Calculations with PBEsol in the unnamed plane-wave code are used to locate the biaxial strain in the (010) plane at which the mean nearest-neighbour distance of SiGePb2O8 (Cmm2) equals 1.9009 Å to within 0.0006 Å. Runs are available only at 0, +0.5, +1 and +1.5 %.

The first run, at 0 %, gives 1.8923 Å.

The result so far is too low. Since stretching a crystal usually moves its atoms apart, the next run uses +1 %, which gives 1.9011 Å. This meets the target of 1.9009 Å within the allowed deviation. No further runs are needed.